Which of the crystals that contain calcium has the wanted density?

We looked for a crystal among 15 crystals that contain calcium whose density is 3.999 g/cm³, with a tolerance of 0.100 g/cm³. Each candidate was calculated in turn with PBEsol in VASP.

We already have the mean atomic mass for all candidates. It is given in the following table.

\begin{tabular}{lr}
\hline
candidate & mean atomic mass (u) \\
\hline
Ca3GeN (Pm-3m) & 41 \\
CaHgO2 (R-3m) & 68 \\
SrCa2P2O8 (R-3m) & 28 \\
BaCaO2 (P-6m2) & 52 \\
CaCuSnO4 (I4mm) & 41 \\
Ca4TiRuO8 (Cmmm) & 31 \\
Ca2SiGeN4 (I-4) & 30 \\
Sr2CaS3 (P-3m1) & 52 \\
CaMgZn2Sn2Se8 (C2) & 76 \\
SrCaO2 (P-3m1) & 40 \\
CaLa2TiO6 (R-3) & 46 \\
CaPb3S4 (Pm-3m) & 99 \\
CaAl2Ga2 (P-3m1) & 47 \\
Ca2HfPbO6 (I4/m) & 56 \\
CaPb3Se2S2 (R-3m) & 110 \\
\hline
\end{tabular}

Our choice was guided by earlier results for crystals that contain calcium, where those with a higher mean atomic mass mostly also have a higher density.

The first candidate is CaHgO2, and its density comes out as 6.598 g/cm³. This is too high, so next we tried a crystal with a lower mean atomic mass: Ca2SiGeN4, whose mean atomic mass is 30 u. It gives 3.949 g/cm³. So this is the crystal we were looking for.